Which of 12 crystals of space group Fm-3m that contain fluorine has a mean nearest-neighbour distance of 2.084 Å, to within 0.010 Å? To answer this, the mean nearest-neighbour distance is calculated with MACE-MPA-0+D3(BJ) in MACE 0.3.16 for one candidate at a time. The mean atomic mass of each candidate, already known, is listed in the following table.

| candidate | mean atomic mass (u) |
|---|---|
| Rb2KCrF6 | 37.6 |
| Na2InAgF6 | 38.3 |
| RbKMg2F6 | 28.7 |
| K2InAgF6 | 41.5 |
| Rb2InAgF6 | 50.8 |
| RbKCa2F6 | 31.9 |
| Cs2NaFeF6 | 45.9 |
| Rb2MnF6 | 37.8 |
| Cs2InAgF6 | 60.2 |
| K2NaAlF6 | 24.2 |
| Na3InF6 | 29.8 |
| RbKCd2F6 | 46.3 |

Earlier results for crystals of space group Fm-3m that contain fluorine show that those with a higher mean atomic mass mostly have a larger mean nearest-neighbour distance, and this guides the choice of candidates. The first candidate is Rb2KCrF6, for which the mean nearest-neighbour distance comes out as 2.254 Å. To lower the result, the search moves to a lower mean atomic mass, selecting K2NaAlF6 (24.2 u). The value obtained is 2.085 Å. This identifies the crystal sought, and the search concludes after two runs.